For ZrB2 (P6/mmm), the Debye temperature should come to 865 K, within 10 K. Calculations with PET-OMAD-S in UPET determine the share of Zr replaced by Sc needed. Calculations are available only at the following settings: 0, 33.3, 66.7 and 100 %.

Starting at 33.3 %, the run gives 925 K.

The result exceeds the target. A second run at 0 %, needed to find the direction, yields 863 K. The search is complete, since the result now meets the target of 865 K within the tolerance. It used two runs.